Identifying, among crystals that contain aluminium, a crystal with a given minimum direct gap

Which of 10 crystals that contain aluminium comes to a minimum direct gap of 1.900 eV, within 0.100 eV, was determined through successive r2SCAN calculations in VASP 6.6.1, one candidate per run. Before the calculations, the structures were relaxed with PBEsol. The mean atomic mass of each candidate is already known and is listed in the following table.

```
candidate   structure  mean atomic mass (u)
AlInAsP            Pm                 61.92
Al5InP6          P3m1                 36.30
ZnAl4CdO8       F-43m                 29.55
YAlIn2N4       I4/mmm                 50.19
AlIn2As3         P3m1                 80.23
LaAl3O6          P3m1                 31.59
Al3InAs2P2        R3m                 50.94
AlGa4As5         Imm2                 68.05
AlGaO3             Cm                 28.94
Al2InN3          P3m1                 35.13
```

Among crystals that contain aluminium, a higher mean atomic mass has in earlier results mostly gone with a smaller minimum direct gap, which served as a guide in choosing the next candidate.

1. The initial candidate, Al2InN3, has a calculated minimum direct gap of 1.592 eV.
2. The result lies below the target, and the search moves to a lower mean atomic mass. For ZnAl4CdO8 (29.55 u) the calculation yields 3.901 eV.
3. Too high a value calls for a higher mean atomic mass, so LaAl3O6, with 31.59 u, follows and gives 2.994 eV.

The search ended without a match. Taken together, the results and the rule that guided the search place the sought crystal at a mean atomic mass between 31.59 u and 35.13 u, yet none of the remaining candidates falls within that interval. The closest value obtained was that of Al2InN3, at 1.592 eV.